Screening crystals of four elements by effective electron mass

An effective electron mass of 0.65 mₑ is wanted, within 0.04 mₑ. The candidates are 13 crystals of four elements. Each is calculated in turn, with r2SCAN in GPAW 26.7.0. For each candidate, band gap has already been calculated. The results are given in the table.

| candidate | structure | band gap (eV) |
|---|---|---|
| Hf2NiPtGe2 | P-4m2 | 0.4 |
| AlAgSeS | I2_12_12_1 | 2.1 |
| KHf2AsO6 | Amm2 | 3.8 |
| V4WMoO16 | C2 | 1.2 |
| ScInBi2O6 | R3 | 3.4 |
| AlGaTeS2 | Imm2 | 2.4 |
| Rb2NaRhF6 | Fm-3m | 2.5 |
| Ge2PbTe2Se | P3m1 | 0.8 |
| Mg2Hg2SeS3 | P3m1 | 1.0 |
| Ba2WTeO8 | I-4 | 3.9 |
| SiGeSnO6 | P2 | 3.6 |
| CaHfAl2O6 | P4/mmm | 2.6 |
| AgHgSI | Pmma | 1.6 |

Earlier results are available for crystals of four elements. They show that those with a larger band gap mostly have a larger effective electron mass, and the candidates are chosen accordingly.

The search begins with KHf2AsO6. It gives 1.24 mₑ.

Too high a value is found. Next comes Rb2NaRhF6, whose band gap is smaller, at 2.5 eV. The result is 2.05 mₑ.

The rule of thumb fails for Rb2NaRhF6. Its result lies further from the target. The band gap alone is not enough. The search proceeds. We need a lower value, so we choose Hf2NiPtGe2, with a smaller band gap of 0.4 eV. Its result is 0.67 mₑ.

This is the crystal that was looked for, and the search ends.